This search determined the biaxial strain in the (100) plane at which the mean nearest-neighbour distance of LuScSi2O7 (C2) equalled 1.7344 Å within 0.0007 Å, using PBEsol in the unnamed plane-wave code. At no setting other than 0, +1.2, +2.4 and +3.6 % was a run possible.

The first run, at 0 %, gave 1.7259 Å. +1.2 % was tried next and gave 1.7301 Å. It had been chosen because the value was too low and because stretching a crystal usually moves its atoms apart. The straight line through the two most recent results crossed the target near +2.4 %. At +2.4 %, the nearest available setting, the result was 1.7347 Å. The target of 1.7344 Å was thereby met within the tolerance, and the search ended after three runs.